Searching crystals of three elements for a given formation energy

Search among 13 crystals of three elements for a formation energy of −2.065 eV/atom, within 0.100 eV/atom. Each formation energy is calculated separately, with r2SCAN in VASP. From earlier calculations, the mean nearest-neighbour distance is known for every candidate. It is listed below.

\begin{tabular}{lrr}
\hline
candidate & structure & mean nearest-neighbour distance (Å) \\
\hline
TiSnS4 & I-4 & 2.297 \\
Si3SnO8 & P3 & 1.635 \\
ThFe2H2 & P6/mmm & 2.034 \\
B2SbP & P-4m2 & 2.074 \\
Ta4SiC3 & P6\_3/mmc & 2.265 \\
Cd3SiO & Pm-3m & 2.468 \\
TiTaW2 & Cmm2 & 2.735 \\
LuVO4 & I4\_1/a & 1.825 \\
ReW2O9 & P-3m1 & 1.885 \\
Ta3Nb3Ga4 & Amm2 & 2.567 \\
Li2AgP & P6\_3/mmc & 2.516 \\
Cd5Hg3Te8 & Pm & 2.841 \\
ScAsO4 & I4\_1/amd & 1.769 \\
\hline
\end{tabular}

For crystals of three elements, a larger mean nearest-neighbour distance mostly goes with a higher formation energy. We use this to pick the next candidate.

TiSnS4 is calculated first. It gives −0.834 eV/atom. The result is above the target. So the next pick is ReW2O9, with a smaller mean nearest-neighbour distance of 1.885 Å. It gives −2.068 eV/atom. That is close enough to −2.065 eV/atom. This crystal is the answer.